Target: a mean nearest-neighbour distance of 2.698 Å for NbPt4W6Mo (Pm), within 0.002 Å. The setting to vary is the biaxial strain in the (010) plane. All runs use PBEsol in VASP. The search is limited to -1, 0, +1 and +2 %. Runs cannot be made at any other setting.

The search starts at 0 %. The result is 2.677 Å. The value so far is too low. It is known that stretching a crystal usually moves its atoms apart. The next setting is therefore +2 %. It gives 2.699 Å. That is close enough to 2.698 Å. No further runs are needed. Interpolation between the runs puts exactly 2.698 Å at about +1.91 %.